**Finding the biaxial strain in the (0001) plane that gives Sc2GaN3 (P-3m1) a chosen volume per atom**

Using LAK in VASP, we look for the biaxial strain in the (0001) plane at which Sc2GaN3 (P-3m1) has a volume per atom of 11.20 Å³, give or take 0.03 Å³. The available settings are -1.2, 0, +1.2 and +2.4 %. Calculations at any other setting cannot be requested.

Our first setting is 0 %. The result is 10.99 Å³. So far the result is too low, and stretching a crystal usually gives it more volume. The search therefore moves to +1.2 %, on the side that corrects this, and obtains 11.20 Å³. This meets the target within the tolerance, and the search is complete after two runs.